Task: pick out, from 9 crystals of space group C2, one with a minimum direct gap of 2.8 eV (within 0.1 eV). The minimum direct gap comes from r2SCAN+rVV10 runs in VASP, one crystal per run. Each candidate's formation energy is already known from earlier work. Here they are.

| candidate | formation energy (eV/atom) |
|---|---|
| Sc3Al2InN6 | −1.55 |
| Si11Ge | 0.00 |
| K2TaNbO6 | −2.81 |
| Na2TaNbO6 | −2.83 |
| Si11Sn | 0.04 |
| Si11C | 0.07 |
| MgSnP2S6 | −0.69 |
| Li2TaNbO6 | −2.88 |
| CdGe2SnO7 | −1.82 |

Among crystals of space group C2, a higher formation energy mostly goes with a smaller minimum direct gap. We use this to choose the next candidate. Our first choice is Si11Sn. The calculation gives 0.8 eV. The value falls short. We choose Sc3Al2InN6 next, since its formation energy, −1.55 eV/atom, is lower. It gives 2.2 eV. The result is below the target. We move to CdGe2SnO7, with a lower formation energy of −1.82 eV/atom. Its result is 2.8 eV. This crystal meets the target of 2.8 eV. The search is complete.